There are 11 films with (010) faces that contain arsenic to choose from, and the goal is a band gap of 0.537 eV within 0.050 eV. Candidates are calculated in turn with PBE in GPAW 26.7.0. For each candidate, the mean nearest-neighbour distance from earlier calculations is as follows.

\begin{tabular}{lrrr}
\hline
candidate & crystal structure & film & mean nearest-neighbour distance (Å) \\
\hline
ZnSnAsP(010) & Cc & 4.1 Å & 2.42 \\
BaGa2As2(010) & P2\_1/c & 15.2 Å & 2.65 \\
Ga3SbAs2(010) & Imm2 & 12.5 Å & 2.53 \\
WMoSi2As2(010) & – & 8 Å, As at the surface & 2.64 \\
AlGa2SbAs2(010) & Imm2 & 12.5 Å & 2.52 \\
AlGa3Bi2As2(010) & Cm & 4.3 Å & 2.53 \\
Al3SbAs2(010) & Imm2 & 18.8 Å & 2.51 \\
TaNbAsP(010) & Imm2 & 8.5 Å & 2.53 \\
Ga3InAs4(010) & Cm & 8.3 Å & 2.49 \\
Al3AsP2(010) & Imm2 & 17.6 Å & 2.39 \\
Lu2Al2InAs(010) & Amm2 & 4.2 Å & 2.82 \\
\hline
\end{tabular}

Among films with (010) faces that contain arsenic, a larger mean nearest-neighbour distance has mostly gone with a smaller band gap in earlier results, so the next candidate is chosen accordingly.

Starting with WMoSi2As2(010), the calculated band gap is 0.000 eV.

To bring the value up, the next candidate has a smaller mean nearest-neighbour distance: Ga3InAs4(010) (2.49 Å). The result is 1.226 eV.

The last result lies above the target. Going to a larger mean nearest-neighbour distance, the choice is Ga3SbAs2(010) with 2.53 Å, giving 0.571 eV.

That result is within the tolerance of the target, so this is the crystal the search was after.